Find, with PET-MAD-S 1.6 in UPET, the biaxial strain in the (0001) plane that gives SiC (R3m) a volume per atom of 10.71 Å³ within 0.03 Å³. Runs can be made at 0, +1, +2 and +3 % only.

The run at 0 % comes out at 10.36 Å³. Because stretching a crystal usually gives it more volume, a value that is too low calls for +2 %. Result: 10.73 Å³. This is within the tolerance of the target, so the search ends.